Which of 15 crystals of three elements has an elastic constant C11 of 204 GPa, within 10 GPa? We calculate the elastic constant C11 for one candidate at a time with PET-MAD-S 1.6 in UPET 0.3.1.

Earlier calculations provide the volume per atom of every candidate. We collect them in the following table.

| candidate | structure | volume per atom (Å³) |
|---|---|---|
| La2BiTe | I4_1/amd | 35.45 |
| Cd3SeS2 | I-4m2 | 26.46 |
| ZrSi5N8 | I-4 | 10.50 |
| Sr2ZnPt | R3m | 33.33 |
| Mg3BN3 | P4/mmm | 10.69 |
| Zn3Br4F2 | I4/mmm | 24.22 |
| AlMoN | P4/nmm | 12.36 |
| Ti4SiC3 | P6_3/mmc | 11.63 |
| TiSi5N8 | I-4 | 10.06 |
| Ca4AlBi | P4mm | 33.14 |
| Hg2AsI | R3m | 34.29 |
| Zn2Ga5Ge | P3m1 | 19.74 |
| TaNbP2 | P4/mmm | 16.25 |
| SnPbB12 | P4/mmm | 10.36 |
| ZrSiSe | P4/nmm | 18.77 |

For crystals of three elements, earlier results suggest that the elastic constant C11 is mostly lower where the volume per atom is larger. We let this guide the search.

We start with AlMoN, which gives 377 GPa.

Too high, so we move to a larger volume per atom and try Cd3SeS2 (26.46 Å³). Its result is 82 GPa.

Going by a linear estimate through the last two results, the target lies at a volume per atom near 20.63 Å³. Among the remaining crystals, Zn2Ga5Ge is closest with 19.74 Å³, and it gives 80 GPa.

The result for Zn2Ga5Ge moved away from the target, against the rule of thumb, so the volume per atom is not all that counts. We carry on with the search. To bring the result up, we choose TaNbP2, whose volume per atom is smaller at 16.25 Å³. The calculation gives 208 GPa.

So this is the crystal in question, and no further candidates need to be checked.